### Dependence of the volume per atom of Al2Co (Cmmm) on pressure

A target volume per atom of 11.46 Å³ for Al2Co (Cmmm), within 0.05 Å³, is approached by varying the pressure, with each run computed using r2SCAN in VASP 6.6.1. Calculations were restricted to 0, 5, 10 and 15 GPa.

A value of 11.77 Å³ results from the initial calculation at 10 GPa. 15 GPa was tried next, because the value so far was too high and pressure lowers the volume per atom. It gave 11.49 Å³. The result falls within the tolerance, and the search was terminated at this point.